Target for KF (rock salt): longitudinal speed of sound of 4.29 km/s, tolerance 0.06 km/s. The setting varied is share of K replaced by Rb. Calculations use PET-OMAD-S in UPET 0.3.1. Runs are possible only at 0, 25, 50, 75 and 100 %.

The starting run, at 75 %, yields 3.72 km/s.

Below target. One run does not show which way to go, so 25 % is tried next: 4.29 km/s. This result is close enough to 4.29 km/s, and the search ends.